# Tuning the band gap of RbI (rock salt): a search over pressure

The band gap of RbI (rock salt) is calculated at several values of pressure with PBE0@PBE in GPAW 26.7.0, until it reaches 5.742 eV to within 0.030 eV. These calculations start from structures that had already been relaxed with r2SCAN. Results can only be obtained for 0, 1.5, 3 and 4.5 GPa.

At 0 GPa, the first calculation gives 5.516 eV. With the first result too low at an end of the range, only one side of the settings was left to try. Setting 1.5 GPa came next and yielded 5.757 eV. This meets the target within the tolerance, so the search is complete after two runs.